# Picking one of the crystals of space group Pc that contain oxygen by its density

We have 11 crystals of space group Pc that contain oxygen to choose from. We want one with a density of 6.566 g/cm³, give or take 0.200 g/cm³. Each candidate is calculated in turn with SevenNet-0 in SevenNet. The mean atomic mass is already known for every candidate. Here it is:

```
candidate  mean atomic mass (u)
AlGaAg2O4                  47.1
ZrTiO4                     33.8
ScTaO4                     48.3
Li2AlGaO4                  21.8
Li2Ga2SO3                  29.2
HfWO4                      71.1
Li2Ga2S3O                  33.2
LuTaO4                     70.0
Ga3InO6                    42.0
AlGaCu2O4                  36.0
TiVO4                      27.1
```

Earlier results for crystals of space group Pc that contain oxygen show that those with a higher mean atomic mass mostly have a higher density. We use this to guide the choice. First up is LuTaO4, with a density of 9.428 g/cm³. This is too high, so we go to a crystal with a lower mean atomic mass. That is ScTaO4, with 48.3 u. Its result is 7.166 g/cm³. Using a straight line through the last two results, we aim for a mean atomic mass near 42.5 u. The best match left is Ga3InO6, at 42.0 u. It gives 6.652 g/cm³. This is the crystal we were looking for.